# Which share of Hf replaced by Zr gives Hf3TiO8 (I-42m) the mean nearest-neighbour distance we want?

At which share of Hf replaced by Zr does the mean nearest-neighbour distance of Hf3TiO8 (I-42m) reach 1.9635 Å, to within 0.0005 Å? Calculations with LDA in VASP 6.6.1 can answer that. The calculations can only be run at a fixed set of settings: 0, 33.3, 66.7 and 100 %.

At 100 %, the starting point, the result is 1.9712 Å.
With the first run at a limit of the range and its value too high, the remaining candidates all lie on one side. Trying 33.3 % next gives 1.9614 Å.
Since 33.3 % and 100 % bracket the target, 66.7 %, which lies between them, comes next. The result is 1.9634 Å.
That meets the target within the tolerance, so no further runs are needed.
Interpolated between the calculated points, the setting for exactly 1.9635 Å comes to about 67.1 %.